### Tuning the minimum direct gap of AlGaIn2N4 (I-4) by shear strain between [100] and [001]

To find the shear strain between [100] and [001] at which the minimum direct gap of AlGaIn2N4 (I-4) comes to 1.990 eV within 0.010 eV, we ran HSE06@PBE calculations in GPAW. The structures used here had been relaxed beforehand with PBEsol. Only the settings 0, +1.5, +3 and +4.5 % were available for the runs.

The first run, at +4.5 %, gave 1.907 eV. After the first run at the end of the range gave too low a value, the only settings left were on one side of it. We ran +1.5 % next. The result was 2.016 eV. The target was bracketed by +1.5 % and +4.5 %. We ran +3 % next, between the two, and obtained 1.966 eV. The search ended without a match. The target of 1.990 eV lay between the results for +1.5 % and +3 %, which are adjacent settings, yet both missed the tolerance. +3 % came closest at 1.966 eV. Linear interpolation put the target at about +2.3 %.